This page records a search for the thickness of a film with (010) faces that brings the mean nearest-neighbour distance of MgSiN2 (Pna2_1) to 1.7926 Å (tolerance 0.0020 Å), using PET-OMAD-S in UPET. I have 6.5, 9.7, 13 and 16.2 Å to choose from when setting up runs, and nothing in between.

I began with 16.2 Å and got 1.8071 Å. Since the starting setting was already an extreme one and the result was too high, I could only move in one direction. The next run, with 13 Å, gives 1.8019 Å. I kept going the same way, to 9.7 Å, and got 1.7936 Å. This lies within the tolerance, which ends the search after three runs.